**Tuning the density of KBiO2 (R-3m) through the pressure**

The task is to find the pressure at which KBiO2 (R-3m) has a density of 7.080 g/cm³. A deviation of 0.030 g/cm³ is allowed. Each run uses PET-OMat-S in UPET. The calculations can be done only at 0, 2.5, 5 and 7.5 GPa.

At 0 GPa, the first run gives 6.474 g/cm³. So far the result is too low. Since pressure raises the density, we move to 2.5 GPa. The result is 6.699 g/cm³. A linear estimate from the last two runs points to about 6.7 GPa. We take the nearest setting, 7.5 GPa. The result is 7.082 g/cm³. This value is close enough to the target. No further runs are needed.